Calculations with PET-OMat-S, done in UPET, are used to find the biaxial strain in the (100) plane at which the density of Ni2WMo (Pmm2) comes to 12.36 g/cm³, within a tolerance of 0.02 g/cm³. For reference, the available settings are -0.8, 0, +0.8 and +1.6 %, and no others.

Starting at 0 %, the calculation gives 12.47 g/cm³. It is known that stretching a crystal usually lowers its density. With the current value too high, the next setting to try is +1.6 %, which yields 12.22 g/cm³.

A linear estimate from the last two runs puts the target near +0.70 %. The closest setting that can be used is +0.8 %, and it gives 12.35 g/cm³. The value is now close enough to 12.36 g/cm³, and the search ends after three runs.

Each run mentioned above is listed here, from first to last.

| strain (%) | density (g/cm³) |
|---|---|
| 0 | 12.47 |
| 1.6 | 12.22 |
| 0.8 | 12.35 |